# Selecting among crystals that contain strontium by shear modulus

Which of 11 crystals that contain strontium reaches a shear modulus of 21.6 GPa, to within 4.0 GPa? Candidates are calculated in turn with PBEsol in the unnamed code.

Values of the formation energy, known from earlier calculations, are given for each candidate in the table below.

| candidate | formation energy (eV/atom) |
|---|---|
| SrMnWO6 (P312) | −2.36 |
| SrW2O6 (C2/m) | −2.43 |
| Sr2TiGeO6 (Fm-3m) | −2.82 |
| Ba2SrTi3O9 (P-3m1) | −3.23 |
| SrAgBiSe3 (P2_1/m) | −0.85 |
| SrCaNb2O6 (Fm-3m) | −2.87 |
| Ba2SrO3 (Cmcm) | −2.63 |
| SrCaTi2O6 (P4/mmm) | −3.22 |
| SrCa2O3 (Immm) | −2.77 |
| Ba4SrO5 (I4/m) | −2.63 |
| SrVBi2 (I4/mmm) | −0.23 |

Within crystals that contain strontium, those with a higher formation energy have mostly shown a lower shear modulus in earlier results, and the selection follows this rule.

Calculation starts with SrW2O6, whose shear modulus comes out at 48.4 GPa. A value that is too high calls for a higher formation energy, so SrMnWO6, whose formation energy is −2.36 eV/atom, is calculated next, giving 47.1 GPa. Since the result exceeds the target, the next choice is SrAgBiSe3, whose formation energy of −0.85 eV/atom is higher. It yields 21.6 GPa. This crystal meets the target of 21.6 GPa, so the search ends after three runs.